The aim of this part was to find the share of Sr replaced by Ca at which the mean nearest-neighbour distance of SrSi2 (I4_1/amd) reached 2.6005 Å, within 0.0030 Å. To answer this, calculations were run with PET-OMAD-S in UPET 0.3.1. Because runs were possible at 0, 25, 50, 75 and 100 % only, the search was restricted to this set of settings.

At 100 %, the first calculation gave 2.5454 Å. With the first result too low at the outermost setting, only one direction was left to search. I then ran 50 %, and it gave 2.5712 Å. The direction was right but the step was too small. A run further on, at 0 %, gave 2.5989 Å. This met the target of 2.6005 Å within the tolerance, so the search was complete.